Target mean nearest-neighbour distance of MgF2 (fluorite) and the corresponding strain along [110] under uniaxial stress

This memo sets out a search for the strain along [110] under uniaxial stress giving MgF2 (fluorite) a mean nearest-neighbour distance of 2.150 Å within 0.002 Å, using PBE calculations in GPAW 26.7.0. The settings that can be calculated are -3, -2, -1 and 0 %. Values in between cannot be run.

At 0 % the result is 2.164 Å. With the current result too high, the search moves to -1 %, because stretching a crystal usually moves its atoms apart. The new value is 2.149 Å. The value falls within tolerance, which concludes the search after two runs. An interpolation between the results places an exact 2.150 Å at about -0.93 %.